# Setting the energy above the undeformed crystal of GaN (zinc blende) by adjusting the biaxial strain in the plane normal to [001]

At which biaxial strain in the plane normal to [001] does GaN (zinc blende) attain an energy above the undeformed crystal of 6.9 meV/atom within 0.8 meV/atom? I address this question with r2SCAN in the unnamed plane-wave code. For this question I was limited to +0.5, +1, +1.5, +2, +2.5 and +3 %.

A first calculation at +1 % results in 1.9 meV/atom.
At this point my result was too low. It is known that the energy rises as the crystal is deformed further, so the next setting I chose was +2 %, and it yielded 7.4 meV/atom.
The result agrees with 6.9 meV/atom within the tolerance, which concluded the search. In total I made two runs.